The aim is to establish the pressure for which the band gap of GaCuCl4 (Cmmm) lies within 0.010 eV of 0.390 eV. To this end, runs at several settings were made with PBEsol in Quantum ESPRESSO 7.5. Calculations can be performed only at the following settings: 0, 2, 4, 6 and 8 GPa.

A first calculation at 0 GPa yields 0.161 eV.
The search began at a setting at the edge of the range, where the value proved too low. This leaves settings on a single side, of which 4 GPa comes next. Its result is 0.328 eV.
On a linear estimate from the preceding two runs, the target should be met near 5.5 GPa. The next run is at 6 GPa, the nearest setting available, and gives 0.394 eV.
The result is thus close enough to the target, and the search is complete after three runs.